# Tuning Ni8Si5Ge3 (Pm) to a wanted volume per atom by varying the biaxial strain in the (001) plane

At what biaxial strain in the (001) plane does Ni8Si5Ge3 (Pm) reach a volume per atom of 12.29 Å³, to within 0.01 Å³? Calculations with PBEsol in the unnamed plane-wave code can settle this. Only the following settings are available for the runs: -2.25, -1.5, -0.75 and 0 %.

I started at −2.25 %, which gives 12.04 Å³.

The value so far is too low. Since stretching a crystal usually gives it more volume, the next setting to try is −0.75 %, and that gives 12.20 Å³.

A linear estimate from the last two runs says about +0.09 %. So the next run is at 0 %, the nearest available, giving 12.29 Å³.

The result is within the tolerance around the target, which ends the search after three runs.

For reference, here are all the runs described above, in the order they were made:

```
strain (%)  volume per atom (Å³)
−2.25                      12.04
−0.75                      12.20
0                          12.29
```